Question: which of 10 crystals of three elements has an effective hole mass of 0.51 mₑ, within 0.07 mₑ? We calculate the effective hole mass with LDA in CP2K, one candidate at a time. Before these calculations, the structures had been relaxed with PBE. Known band gaps of the candidates, from earlier calculations:

| candidate | band gap (eV) |
|---|---|
| Si7Ge8Sn (Cm) | 0.38 |
| Sc7InN8 (C2/m) | 0.35 |
| AlIn5P6 (Pm) | 0.52 |
| MgZn4O5 (R3m) | 0.80 |
| VGaC2 (P3m1) | 0.38 |
| Sc2AlN3 (Immm) | 0.39 |
| Ga6AsN5 (P31m) | 0.74 |
| ScGa3O6 (R3) | 2.86 |
| ScInO3 (R-3) | 2.93 |
| TiSi3O8 (C2/m) | 1.55 |

In earlier results for crystals of three elements, band gap and effective hole mass mostly rise together: a larger band gap, a larger effective hole mass. That tells us where to look. We start with Ga6AsN5, which gives 0.28 mₑ. The result is below the target, so we move to a larger band gap. MgZn4O5 has 0.80 eV and gives 0.49 mₑ. So MgZn4O5 is the answer, with 0.49 mₑ. We needed two runs.